Finding the right biaxial strain in the (110) plane for a chosen Poisson's ratio in Si3Ge (P-4m2)

The goal is a Poisson's ratio of 0.210 for Si3Ge (P-4m2), give or take 0.001. The question is what biaxial strain in the (110) plane gets there. We use PBEsol calculations in Quantum ESPRESSO 7.5 to find out. Runs were possible at a fixed set of settings only. These were 0, +1.2, +2.4 and +3.6 %.

A first calculation at +2.4 % gives 0.205.

That is too low. One run does not show which way to go, so we try +1.2 %. It gives 0.210.

The value is within the tolerance. No further runs are needed.